# The maximum zone-centre phonon frequency without LO shift of crystals of space group Pmma and the search for a target value

Among 14 crystals of space group Pmma, we looked for a maximum zone-centre phonon frequency without LO shift of 273.35 cm⁻¹, within 30.00 cm⁻¹. The maximum zone-centre phonon frequency without LO shift was computed with PBEsol in VASP for one candidate at a time. The table gives the mean atomic mass, known beforehand for all candidates.

```
candidate,mean atomic mass (u)
LaZrNO2,55.23
HfWO5,63.19
IrW,188.03
ZrTiO4,33.85
TaSbO5,54.67
VPt,123.01
TlPbBrCl2,112.48
SnPb,162.95
NiMo,77.32
TaPt,188.01
IrMoO5,52.60
SiSn,73.40
RuMo,98.51
NbPt,143.99
```

Among crystals of space group Pmma, a higher mean atomic mass mostly goes with a lower maximum zone-centre phonon frequency without LO shift, according to earlier results. This trend guided the search.

The first candidate is TaPt. Its maximum zone-centre phonon frequency without LO shift is 180.92 cm⁻¹. To raise the result, we chose SnPb, whose mean atomic mass is lower (162.95 u). This gives 167.03 cm⁻¹. With SnPb, the value moved away from the target. The mean atomic mass is therefore not all that matters, and we continued the search. To raise the result, we chose NbPt, whose mean atomic mass is lower (143.99 u). This gives 214.42 cm⁻¹. The linear estimate for the mean atomic mass is 120.41 u. Among those left, VPt is closest, at 123.01 u. Its value is 266.47 cm⁻¹. The result lies within the tolerance. This crystal is the one sought for a target of 273.35 cm⁻¹, found after four runs.